**Finding the biaxial strain in the (001) plane that gives BaZrTe6 (Amm2) the volume per atom we want**

This example shows how to search for the biaxial strain in the (001) plane that brings the volume per atom of BaZrTe6 (Amm2) to 31.11 Å³, within 0.05 Å³. Each run is a PBE+D3(BJ) calculation in VASP 6.6.1. We are limited to a fixed set of settings here, namely -0.75, 0, +0.75 and +1.5 %, so no other values can be chosen.

Our first calculation is at +0.75 %. The result is 30.77 Å³.

At the moment the value is too low. It helps to recall that stretching a crystal usually gives it more volume. Following this, we choose +1.5 %, and the result is 31.08 Å³. This is near enough to 31.11 Å³, so we stop after two runs.